## Finding the thickness of a film with (0001) faces at which In2O3 (R-3c) reaches a wanted mean nearest-neighbour distance

Using VASP with PBEsol, we search for the thickness of a film with (0001) faces at which the mean nearest-neighbour distance of In2O3 (R-3c) equals 2.069 Å, allowing 0.001 Å. Runs can be performed at 7.3, 9.7, 12.1 and 14.6 Å, but not at any intermediate setting.

At 14.6 Å, the first result is 2.098 Å. The first run used an end setting of the range and gave a value that is too high, so only settings on one side remain. We therefore continue with 12.1 Å, which gives 2.091 Å. Going further in the same direction, to 7.3 Å, yields 2.068 Å. That result meets the target of 2.069 Å within the tolerance, and we stop after three runs.